We look for a crystal among 16 crystals of three elements with an electronic permittivity of 3.33. A deviation of up to 0.20 is accepted. Each candidate is calculated separately with VASP 6.6.1 at the PBE+D3(BJ) level. For each candidate, the minimum direct gap is known from earlier calculations. The table lists these values.

<table>
<tr><th>candidate</th><th>structure</th><th>minimum direct gap (eV)</th></tr>
<tr><td>AlGaCl6</td><td>C2</td><td>3.84</td></tr>
<tr><td>SrHI</td><td>P4/nmm</td><td>3.15</td></tr>
<tr><td>Mg2BrCl3</td><td>P3m1</td><td>4.61</td></tr>
<tr><td>GeSiC2</td><td>P-6m2</td><td>1.53</td></tr>
<tr><td>Al2SeS</td><td>R3m</td><td>2.45</td></tr>
<tr><td>ZrPCl</td><td>P3m1</td><td>1.91</td></tr>
<tr><td>BiSBr</td><td>Pnma</td><td>1.98</td></tr>
<tr><td>MgZnBr4</td><td>P2/m</td><td>3.40</td></tr>
<tr><td>AlPS4</td><td>P222</td><td>2.63</td></tr>
<tr><td>KH2N</td><td>P4_2/ncm</td><td>2.60</td></tr>
<tr><td>MgSn3O4</td><td>Amm2</td><td>2.02</td></tr>
<tr><td>MgSiN2</td><td>R3m</td><td>1.59</td></tr>
<tr><td>AlBiO3</td><td>R3m</td><td>2.91</td></tr>
<tr><td>Ag2SO4</td><td>Fddd</td><td>1.44</td></tr>
<tr><td>Al4SeS3</td><td>P3m1</td><td>2.36</td></tr>
<tr><td>TeSeO6</td><td>C2</td><td>2.21</td></tr>
</table>

Earlier results for crystals of three elements show a trend. Those with a larger minimum direct gap mostly have a lower electronic permittivity. We use this to guide the choice. First up is Mg2BrCl3, with an electronic permittivity of 3.03. The value falls short. AlGaCl6 has a smaller minimum direct gap, namely 3.84 eV. We calculate it and get 3.32. This crystal matches the target within the tolerance. The search is done.